**Which biaxial strain in the (100) plane puts the volume per atom of LaNiBN (P4/nmm) where we want it**

At what biaxial strain in the (100) plane does LaNiBN (P4/nmm) reach a volume per atom of 12.690 Å³, to within 0.030 Å³? Calculations with PET-MAD-S 1.6 in UPET can settle this. Only the following settings are available for the runs: -1.5, 0, +1.5 and +3 %.

Starting at +1.5 %, the run gives 13.074 Å³. The value so far is too high. Since stretching a crystal usually gives it more volume, the next setting to try is 0 %, and that gives 12.884 Å³. From the last two results, a straight line hits the target at roughly −1.5 %. The nearest setting, −1.5 %, gives 12.701 Å³. That meets the target within the tolerance, and the search ends here.

All of the runs discussed so far, in the sequence they were performed:

```
strain (%),volume per atom (Å³)
1.5,13.074
0,12.884
-1.5,12.701
```